# Finding the pressure that gives Li3Ni3AgO8 (R-3m) a set lattice parameter a

Find, with PET-OMat-S in UPET 0.3.1, the pressure that gives Li3Ni3AgO8 (R-3m) a lattice parameter a of 5.761 Å within 0.008 Å. Only the settings 0, 5, 10 and 15 GPa are available for runs.

The run at 0 GPa comes out at 5.931 Å. Pressure usually shortens the lattice parameters. With the value too high, the search moves to 5 GPa, which gives 5.863 Å.

The trend is right but too small, so 15 GPa follows and gives 5.765 Å. The target of 5.761 Å is met within the tolerance, and the search stops here.

Each run described so far appears below, first to last.

| pressure (GPa) | a (Å) |
|---|---|
| 0 | 5.931 |
| 5 | 5.863 |
| 15 | 5.765 |